**Strain along [001] under uniaxial stress as a control on the volume per atom of BaSnP2O8 (C2/m)**

For BaSnP2O8 (C2/m), the question is which strain along [001] under uniaxial stress yields a volume per atom of 15.04 Å³ within 0.01 Å³. Calculations with PBE, carried out in CP2K 2026.2, provide the answer. No settings other than 0, +0.8, +1.6 and +2.4 % were considered in the runs.

The search opens with a run at 0 %, which gives 14.96 Å³. The current value is too low, and the physics offers a clear guide here: stretching a crystal usually gives it more volume. Following this, the search turns to +1.6 %, where the value is 15.12 Å³. The last two runs, joined by a straight line, point to roughly +0.80 %. At +0.8 %, the closest setting available, the value is 15.04 Å³. This meets the target of 15.04 Å³ within the tolerance, which concludes the search after three runs.